The aim is to find the pressure at which BaZrN2 (P4/nmm) has a minimum direct gap of 0.83 eV, to within 0.01 eV. Calculations were carried out with PBEsol in VASP. Results can be obtained at 0, 4, 8, 12 and 16 GPa, but not at intermediate or further settings.

The search begins at 0 GPa, where the result is 0.94 eV.

The value from the first run, taken at an end of the range, was too high. Since the search cannot go further in that direction, it proceeds to 8 GPa, where the value is 0.83 eV. The tolerance is satisfied with this run, which concludes the search after two runs.